AgPtRu2 (P3m1): finding the pressure for a given density

Search for the pressure that brings the density of AgPtRu2 (P3m1) to 15.3 g/cm³, within 0.1 g/cm³. The values are calculated with LDA in SIESTA. Runs can be made only at 0, 4, 8 and 12 GPa. Settings in between cannot be run.

Start at 0 GPa. Result: 14.7 g/cm³. Because pressure raises the density and the current value is too low, the next setting to try is 4 GPa. This yields 14.9 g/cm³. The last two runs define a straight line. It hits the target near 12.0 GPa. The run at 12 GPa, the nearest setting, gives 15.3 g/cm³. This lies within the tolerance. The search ends.

All runs are collected below. They appear in the order in which they were made.

```
pressure (GPa)  density (g/cm³)
0                          14.7
4                          14.9
12                         15.3
```